Suppose we want the transverse strain of MgO (rock salt) to be −0.3 %, within 0.1 %. At which strain along [001] under uniaxial stress does this happen? We find out through calculations with LAK, run in VASP 6.6.1. Only -2, -1, +1 and +2 % are available as settings for the runs, and any answer must be chosen from among them.

Our first calculation, at −2 %, yields 0.5 %. With a value that is too high, we can use what physics tells us to pick the next setting. In this case a crystal that is stretched in one direction usually shrinks across it, which points toward −1 %, and that setting gives 0.2 %.

A linear estimate from the last two runs points to roughly +0.7 %. The nearest setting we can use is +1 %, which gives −0.2 %. That result is close enough to the target, −0.3 %, and the search ends after three runs.